We ask at which share of As replaced by P the density of AlAs (zinc blende) reaches 2.801 g/cm³, within 0.070 g/cm³, and answer this with PET-MAD-S 1.6+D3(BJ) calculations in UPET 0.3.1. Runs are available at 0, 25, 50, 75 and 100 % and at no other settings.

Our first calculation was done at 100 %. It yields 2.378 g/cm³.
Because the first run was already at a limit of the range and came out too low, the remaining choices all fall on one side. 75 % was next in line and produced 2.753 g/cm³.
That result lies within the tolerance, and no further runs were needed. The search took two runs in total.